Our target is a volume per atom of 14.3 Å³, within 0.3 Å³, among 14 crystals that contain vanadium. Candidates are calculated one at a time with r2SCAN in the unnamed plane-wave code. Below, the candidates are listed together with their known mean atomic mass.

| candidate | structure | mean atomic mass (u) |
|---|---|---|
| HfV3N4 | P4/mmm | 48.42 |
| Ta4VC5 | R-3m | 83.48 |
| Nb7V | I4/mmm | 87.66 |
| HfVSiC | R3m | 67.38 |
| VRh | CsCl type | 76.93 |
| V4Pd5 | I4/mmm | 81.76 |
| VSiGe | I4mm | 50.55 |
| VAu4 | C2/m | 167.76 |
| Ta2VN3 | Amm2 | 75.81 |
| VB | Cmcm | 30.88 |
| Li2TaVO6 | R-3 | 34.18 |
| VSnO4 | Cmmm | 38.94 |
| VRuN2 | P-6m2 | 45.01 |
| TaVN2 | Imm2 | 64.98 |

Earlier work on crystals that contain vanadium shows that their mean atomic mass and volume per atom mostly rise together: a higher mean atomic mass tends to mean a larger volume per atom. This informs our choice.

We begin with HfVSiC, whose volume per atom comes out at 13.6 Å³.

This is too low, so we turn to a crystal with a higher mean atomic mass: Ta2VN3, whose mean atomic mass is 75.81 u. It gives 10.1 Å³.

The rule of thumb fails for Ta2VN3, whose result moved away from the target. The mean atomic mass is clearly not all that counts, but we keep going. To bring the result up, we pick a crystal with a higher mean atomic mass, namely Nb7V (87.66 u), and obtain 17.5 Å³.

Following a straight line through the previous two results, the target lies at a mean atomic mass of about 82.54 u. We therefore take V4Pd5, whose mean atomic mass of 81.76 u is closest among the rest, and obtain 14.1 Å³.

This is within the tolerance of the target value, so this crystal is the one we were looking for, found after four runs.